**A crystal with a set transverse speed of sound among crystals that contain sulfur**

Goal: among 8 crystals that contain sulfur, one with a transverse speed of sound of 1.2 km/s, within 0.1 km/s. Candidates run one by one with MACE-MPA-0+D3(BJ) in MACE.

Candidates and their known mean atomic mass:

```json
[
  {"candidate": "SrCa2S3", "structure": "P-3m1", "mean atomic mass (u)": 44},
  {"candidate": "RbNaS3", "structure": "Cmc2_1", "mean atomic mass (u)": 41},
  {"candidate": "MgZnCdS3", "structure": "P3m1", "mean atomic mass (u)": 50},
  {"candidate": "VCu3Se3S", "structure": "R3m", "mean atomic mass (u)": 64},
  {"candidate": "Hg3SeS2", "structure": "P3m1", "mean atomic mass (u)": 124},
  {"candidate": "Lu4S5O", "structure": "Cm", "mean atomic mass (u)": 88},
  {"candidate": "Zn3Be2HgS6", "structure": "P3m1", "mean atomic mass (u)": 51},
  {"candidate": "ZrCdAu6S6", "structure": "R3", "mean atomic mass (u)": 113}
]
```

The choice is guided by earlier results for crystals that contain sulfur: where the mean atomic mass is higher, the transverse speed of sound is mostly lower.

First candidate: Zn3Be2HgS6, transverse speed of sound 2.5 km/s. To bring the result down, Hg3SeS2 was tried, having a higher mean atomic mass of 124 u. It gives 1.2 km/s. It is within tolerance, so this is the crystal sought.